Among 14 crystals that contain nickel, one with a volume per atom of 14.980 Å³ ± 0.100 Å³ is to be found. PBE+rVV10L calculations in VASP 6.6.1 are made for one candidate at a time. Known values of mean atomic mass for all candidates are given in the following table.

```json
[
  {"candidate": "HfCoNiRu", "structure": "F-43m", "mean atomic mass (u)": 99},
  {"candidate": "Ni3PdSi2Ge2", "structure": "Pm", "mean atomic mass (u)": 60},
  {"candidate": "Al2NiPt", "structure": "P4/mmm", "mean atomic mass (u)": 77},
  {"candidate": "Fe6NiPt", "structure": "P4/mmm", "mean atomic mass (u)": 74},
  {"candidate": "CdNi3N", "structure": "Pm-3m", "mean atomic mass (u)": 60},
  {"candidate": "Ta2Ni", "structure": "antifluorite", "mean atomic mass (u)": 140},
  {"candidate": "CoNiCuRu", "structure": "F-43m", "mean atomic mass (u)": 71},
  {"candidate": "Co6NiPt", "structure": "P4/mmm", "mean atomic mass (u)": 76},
  {"candidate": "Ni3N", "structure": "P6_322", "mean atomic mass (u)": 48},
  {"candidate": "Mn2FeNi", "structure": "P4/mmm", "mean atomic mass (u)": 56},
  {"candidate": "ZnNi", "structure": "CsCl type", "mean atomic mass (u)": 62},
  {"candidate": "NiPtMo6", "structure": "P4/mmm", "mean atomic mass (u)": 104},
  {"candidate": "Ni2SiGe", "structure": "Pmc2_1", "mean atomic mass (u)": 55},
  {"candidate": "AlNi", "structure": "CsCl type", "mean atomic mass (u)": 43}
]
```

Earlier results for crystals that contain nickel show that those with a higher mean atomic mass mostly have a larger volume per atom. This was used to guide the choice of candidates. A first calculation for AlNi yields 12.014 Å³. The value lies below the target, and a candidate with a higher mean atomic mass is taken: Al2NiPt (77 u), which gives 13.326 Å³. Since the value is too low, a higher mean atomic mass is looked for. NiPtMo6 (104 u) is chosen and gives 14.912 Å³. This crystal is therefore the one that was sought, and the search ends after three runs.